**Identification of a crystal with a given transverse speed of sound from among crystals that contain silicon**

Using PET-OMAD-S in UPET, the transverse speed of sound is calculated for one candidate after another, in order to find which of 12 crystals that contain silicon reaches 3.924 km/s within 0.050 km/s.

The following table gives the mean atomic mass of all candidates, as known beforehand.

| candidate | structure | mean atomic mass (u) |
|---|---|---|
| Zn2Si2As3P | C2 | 55.3 |
| Si4Ge3C | P-43m | 42.8 |
| Ni3IrSi8 | Pm-3m | 49.4 |
| SiGeSnN4 | Pm | 39.4 |
| AlAgSiTeSe3 | P1 | 75.4 |
| ScZrCo4Si4 | Cmmm | 48.4 |
| SiGe3C2 | P6_3/mmc | 45.0 |
| ZnSiP2 | I-42d | 38.9 |
| Si4Ge5Sn2C | Cm | 60.4 |
| MgSiAsP | I2_12_12_1 | 39.6 |
| PdPt2IrSi4 | Pm | 100.1 |
| Si4Ge3Sn | P-43m | 56.1 |

The choice is guided by earlier results for crystals that contain silicon: where the mean atomic mass is higher, the transverse speed of sound mostly takes a smaller value. Starting with Si4Ge5Sn2C, the calculated transverse speed of sound is 2.938 km/s. As the value falls short of the target, the next candidate should have a lower mean atomic mass. This is ZnSiP2, at 38.9 u, which gives 3.915 km/s. This lies within the tolerance, and the crystal is accordingly the one sought.